Finding a crystal with a set minimum direct gap among crystals that contain ruthenium

The task was to find, among 9 crystals that contain ruthenium, one whose minimum direct gap was 0.39 eV within 0.03 eV. Candidates were calculated one at a time with PBE in SIESTA.

The mean nearest-neighbour distance of each candidate was known from earlier calculations:

| candidate | structure | mean nearest-neighbour distance (Å) |
|---|---|---|
| Ru4Si3Ge | R3 | 2.420 |
| LiRuN | P6_3mc | 2.085 |
| RuO2 | fluorite | 2.098 |
| RuP2 | Pnnm | 2.293 |
| In3Ru | P4_2/mnm | 2.706 |
| Ru2Ge3 | P-4c2 | 2.444 |
| Ru2Si3 | P-4c2 | 2.349 |
| RuS2 | Pnnm | 2.308 |
| RuSi | P2_13 | 2.402 |

We relied on a trend seen earlier for crystals that contain ruthenium, where those with a larger mean nearest-neighbour distance mostly had a smaller minimum direct gap.

The first candidate was LiRuN, with a minimum direct gap of 0.96 eV. The value exceeded the target, so we moved to a larger mean nearest-neighbour distance and took Ru2Si3 (2.349 Å), which gave 0.36 eV. This was the crystal being looked for, and the search ended there.